## Search for a specified net spin moment per atom in crystals that contain iron

The aim is to find, among 10 crystals that contain iron, one whose net spin moment per atom equals 0.50 μB within 0.05 μB. Candidates are calculated one at a time with vdW-DF-cx, using SIESTA. All structures used here were relaxed beforehand with PBEsol. Earlier calculations give the density of states near the Fermi level for every candidate, as listed in the following table.

```json
[
  {"candidate": "MnAlFe2 (Heusler)", "DOS within 0.2 eV of the Fermi level (states/eV per atom)": 0.59},
  {"candidate": "FeCo2Pt (P4/mmm)", "DOS within 0.2 eV of the Fermi level (states/eV per atom)": 1.05},
  {"candidate": "Fe5CoNi2 (Cmm2)", "DOS within 0.2 eV of the Fermi level (states/eV per atom)": 1.05},
  {"candidate": "CrFeTeSe (P3m1)", "DOS within 0.2 eV of the Fermi level (states/eV per atom)": 0.51},
  {"candidate": "FeNi (P4/nmm)", "DOS within 0.2 eV of the Fermi level (states/eV per atom)": 0.96},
  {"candidate": "FeCo2Ni (P4/mmm)", "DOS within 0.2 eV of the Fermi level (states/eV per atom)": 0.97},
  {"candidate": "Fe2NiPt (R-3m)", "DOS within 0.2 eV of the Fermi level (states/eV per atom)": 0.88},
  {"candidate": "CrFeCoNi (Pmm2)", "DOS within 0.2 eV of the Fermi level (states/eV per atom)": 0.95},
  {"candidate": "Fe6AgPt (P4/mmm)", "DOS within 0.2 eV of the Fermi level (states/eV per atom)": 1.04},
  {"candidate": "Sr2FePbO6 (I4/m)", "DOS within 0.2 eV of the Fermi level (states/eV per atom)": 0.25}
]
```

Among crystals that contain iron, a higher density of states near the Fermi level mostly goes with a larger net spin moment per atom, according to earlier results. The search uses this trend. We start with Sr2FePbO6, which gives 0.31 μB. The value is too low. We therefore turn to MnAlFe2, whose density of states near the Fermi level is higher at 0.59 states/eV per atom, and obtain 0.51 μB. It is the crystal that was looked for, and the search ends here.